# CdSnSbI (Pmmn): solving for the pressure that yields a given volume per atom

At what pressure does CdSnSbI (Pmmn) reach a volume per atom of 29.98 Å³, to within 0.08 Å³? To find out, we run PBE+D3(BJ) calculations in VASP at several settings. Calculations are possible at 0, 0.5, 1, 1.5 and 2 GPa, and at no other settings.

Our first setting is 1.5 GPa, which gives 28.78 Å³. The current result is too low. It is known that pressure lowers the volume per atom, so the search continues with 1 GPa. This gives 29.15 Å³. A linear estimate from the last two runs suggests −0.12 GPa. The nearest setting on offer is 0 GPa, and it gives 30.02 Å³. That is close enough to 29.98 Å³, and the search ends after three runs.